### ZnSe (zinc blende): finding the thickness of a film with (110) faces that gives a chosen electron affinity

This search looks for the thickness of a film with (110) faces that brings the electron affinity of ZnSe (zinc blende) to 3.74 eV, with a tolerance of 0.01 eV, using PBEsol calculations run in VASP 6.6.1. Only the settings 6, 8, 10 and 11.9 Å were available for the runs.

The first run, at 8 Å, gives 3.80 eV.

The value is above the target. Since one run alone does not indicate the direction, we try 11.9 Å, which gives 3.96 eV.

The last step went the wrong way, so the next run is at 6 Å, on the other side. It gives 3.74 eV.

The result is close enough to the target of 3.74 eV, and the search stops after three runs.